Question: which of the 10 crystals of space group R3m has an elastic constant C44 of 190 GPa, within 4 GPa? I calculate the elastic constant C44 with PET-OMAD-S in UPET 0.3.1, one candidate at a time.

For each candidate the volume per atom is already known from earlier calculations, as follows.

```
candidate  volume per atom (Å³)
AlIn4P5                    24.4
Tl3SbSe3                   28.8
Rb2IBrO6                   18.1
PtPbTeSe                   24.2
Ti3Nb2CN4                   9.9
YSc3In3N7                  12.2
Y2ScAlN4                   12.0
AlGa4As5                   22.8
TaGaGeC                    16.8
Si6SnPb                    23.6
```

For crystals of space group R3m, earlier results suggest that the elastic constant C44 is mostly lower where the volume per atom is larger. I pick candidates on that basis.

Run 1 is Si6SnPb, giving 30 GPa.

That is below the target. I move to a smaller volume per atom and take Y2ScAlN4 (12.0 Å³), which gives 118 GPa.

Too low. I switch to a smaller volume per atom, choosing Ti3Nb2CN4 at 9.9 Å³: 190 GPa.

This is the crystal sought. Search finished after three runs.